## Searching over the strain along [1-100] under uniaxial stress for a target density in BN (P-6m2)

This section shows how the strain along [1-100] under uniaxial stress needed for a density of 2.33 g/cm³ in BN (P-6m2) can be found by calculation. We accept a deviation of 0.01 g/cm³ and use rVV10 in the unnamed plane-wave code. The available settings are limited to -4.5, -3, -1.5 and 0 %, and the answer must be sought among these.

A first calculation is made at -4.5 %. The result is 2.35 g/cm³.

The value so far is too high. We know that stretching a crystal usually lowers its density, so the next setting to try is -3 %. It gives 2.32 g/cm³.

Since this value is close enough to the target of 2.33 g/cm³, the search is complete. It took two runs.